### Selecting from crystals that contain chlorine by mean nearest-neighbour distance

Target: a mean nearest-neighbour distance of 2.6762 Å, tolerance 0.0200 Å, among 14 crystals that contain chlorine. The calculations use PBEsol in VASP 6.6.1 and treat one candidate at a time. The mean atomic mass of every candidate is already known:

```
candidate	structure	mean atomic mass (u)
CsAg2ICl2	P2_1/m	91.1
Ag5Br2Cl3	Immm	80.6
NaClO4	P4_2/nmc	20.4
CsKAgSbCl6	P4/nmm	61.4
Cs4PCl	P-6m2	99.7
Na2Li2AgBr2Cl3	Imm2	43.4
CsAgCl2	Cmcm	77.9
CsTiICl2	P4/mmm	75.7
SnPbSbCl	Amm2	120.8
Cs2LiGaCl6	Fm-3m	55.5
CaBrCl	half-Heusler	51.8
Ca10As5Br4Cl	R-3m	56.5
La2Br3Cl3	P-6	78.0
Na3Cl2F	I4/mmm	26.5
```

Earlier results for crystals that contain chlorine show a trend: the mean atomic masses and mean nearest-neighbour distances mostly rise together. This trend steers the choice of the next candidate.

For CaBrCl, the first candidate, the calculation gives 2.9649 Å. The result exceeds the target. We move to a lower mean atomic mass and pick Na3Cl2F (26.5 u), which gives 2.4805 Å. A linear estimate points to a mean atomic mass of roughly 36.7 u. The closest remaining candidate is Na2Li2AgBr2Cl3, with 43.4 u. It yields 2.6828 Å. This crystal is the one the search looks for, and the search ends after three runs.